We seek, among 13 crystals of four elements, a crystal whose band gap is 5.2 eV, to within 0.2 eV. Candidates are calculated one after another with HSE06 in VASP 6.6.1. Previous calculations supply the formation energy for all candidates. They are listed below.

| candidate | structure | formation energy (eV/atom) |
|---|---|---|
| BaLiCuO2 | P-4m2 | -1.74 |
| Cu2HgSnSe4 | I-4 | -0.39 |
| CsPbIBr2 | Pmn2_1 | -1.37 |
| ZnCd3Se3S | Amm2 | -0.76 |
| LaMgNO | P4/mmm | -1.81 |
| InAgTeSe | I2_12_12_1 | -0.48 |
| NaAlHg2S4 | I-42m | -0.77 |
| ZnAgSbO4 | I-4 | -1.05 |
| Ba2LaTaO6 | R-3 | -3.24 |
| AlCdAgTe3 | Cm | -0.51 |
| MgSn2SeS2 | I4/mmm | -0.69 |
| Li2LaAlO4 | C2/m | -2.58 |
| Li8ZrSnO8 | Amm2 | -2.23 |

Among crystals of four elements, a higher formation energy has in earlier results mostly gone together with a smaller band gap. The search draws on this tendency.

Starting with ZnCd3Se3S, we obtain 1.5 eV.

This is too low, so a crystal with a lower formation energy comes next. It is Li2LaAlO4, with a formation energy of -2.58 eV/atom, and it gives 4.2 eV.

The value lies below the target. A lower formation energy is called for, and Ba2LaTaO6, at -3.24 eV/atom, gives 5.2 eV.

The tolerance is satisfied. The search ends with this crystal.